## Selection from crystals of three elements by transverse speed of sound

Which of 10 crystals of three elements has a transverse speed of sound of 5.2 km/s, within 0.1 km/s? Candidates were calculated one at a time with MACE-MPA-0 in MACE. For each candidate the mean nearest-neighbour distance was known from earlier calculations, as listed in the following table.

| candidate | mean nearest-neighbour distance (Å) |
|---|---|
| FeCoPt (Imm2) | 2.599 |
| TiNbMo2 (Imm2) | 2.715 |
| NiCu4Sn (C2) | 2.590 |
| Nb4CN3 (Cm) | 2.237 |
| GdPtSn2 (P4/mmm) | 3.172 |
| TaGaO4 (P2/c) | 1.951 |
| AlCoGe (Imma) | 2.419 |
| NiReGe (half-Heusler) | 2.444 |
| B2SeC (I-42d) | 1.795 |
| Ru2SiGe (Pmc2_1) | 2.477 |

For crystals of three elements, a larger mean nearest-neighbour distance had mostly gone with a lower transverse speed of sound in earlier results, and this was used to decide which candidate to try.

Ru2SiGe came first and gave a transverse speed of sound of 3.5 km/s. The value was below the target. A smaller mean nearest-neighbour distance was needed, and TaGaO4, at 1.951 Å, gave 3.2 km/s. With TaGaO4, the result moved away from the target despite its mean nearest-neighbour distance. The rule of thumb did not hold here, and the search went on. Being too low, the result pointed to a smaller mean nearest-neighbour distance. B2SeC (1.795 Å) was calculated next and gave 5.2 km/s. This crystal met the target within the tolerance, so the search ended here.